I searched 15 crystals that contain tin for a maximum zone-centre phonon frequency without LO shift of 534.89 cm⁻¹, with a tolerance of 30.00 cm⁻¹, calculating one candidate at a time with MACE-MPA-0 in MACE. The mean atomic mass is already known for every candidate, as listed below.

| candidate | structure | mean atomic mass (u) |
|---|---|---|
| CdAg2Sn | P3m1 | 112 |
| Sn3CO8 | P3m1 | 41 |
| Ca3Ti2SnO9 | P4/mmm | 32 |
| Ba10Al10InSn | Pmm2 | 85 |
| Ge2Sn3O10 | Cmmm | 44 |
| VCr2Sn | Ama2 | 68 |
| Si2GeSnC2 | Imm2 | 45 |
| ZnSn3O4 | P4/mmm | 61 |
| CaSn2PbO6 | R3m | 58 |
| HgSnSe2 | R-3m | 119 |
| Mn3Al3IrSn | P-6m2 | 70 |
| HfSn3Te8 | R-3m | 130 |
| Sr7CaSn8O24 | Pm-3m | 50 |
| Sr3Ru2SnO9 | Cmmm | 49 |
| GeSn2N4 | P2_1/m | 52 |

For crystals that contain tin, earlier results show that those with a higher mean atomic mass mostly have a lower maximum zone-centre phonon frequency without LO shift, so I used that to guide the choice.

The first run, on Sr3Ru2SnO9, gives 745.29 cm⁻¹. This is too high, so a crystal with a higher mean atomic mass is next: Mn3Al3IrSn, with 70 u. It gives 289.86 cm⁻¹. The straight line through the last two points hits the target around a mean atomic mass of 59 u. CaSn2PbO6 is closest among the rest, with 58 u, and gives 720.14 cm⁻¹. A straight line through the last two results puts the target at a mean atomic mass of about 63 u. Of the candidates left, ZnSn3O4 comes nearest with 61 u, and it gives 531.59 cm⁻¹. That matches 534.89 cm⁻¹, so this is the crystal I was after, found in four runs.